## Control of the band gap of MgSiO3 (C2/c) by biaxial strain in the (010) plane

This search seeks the biaxial strain in the (010) plane at which the band gap of MgSiO3 (C2/c) equals 6.472 eV within 0.007 eV, computed with HSE06@PBE in GPAW. Before these calculations, each structure was relaxed with PBE. The accessible settings are restricted to -1, -0.5, 0, +0.5 and +1 %.

The first run, at 0 %, gives 6.407 eV. The result lies below the target. To find the direction, we calculate at +0.5 % and obtain 6.372 eV. The last two results, joined by a straight line, meet the target near −0.93 %. At −1 %, the closest available setting, the value is 6.469 eV. This meets the target: −1 % gives 6.469 eV, after three runs in total.